Search over biaxial strain in the (0001) plane for the target in-plane stress of Hf2Ti2NbC5 (R3m)

The question is which biaxial strain in the (0001) plane gives Hf2Ti2NbC5 (R3m) an in-plane stress of -4.190 GPa, within 0.900 GPa. It was answered by calculations with r2SCAN in VASP 6.6.1. Bear in mind that we can only look at -1.5, -0.75, +0.75 and +1.5 %, since those are the settings for which runs can be done here.

The search begins at +0.75 %, which gives 4.344 GPa.

The value so far is too high. Since more stretching needs more tensile stress, the next setting to try is -1.5 %, which gives -9.385 GPa.

A straight-line estimate through the last two runs lands at about -0.65 %. Since -0.75 % is the nearest available setting, that was run next, giving -4.559 GPa.

This is within the tolerance of the target, so the search stops here after three runs.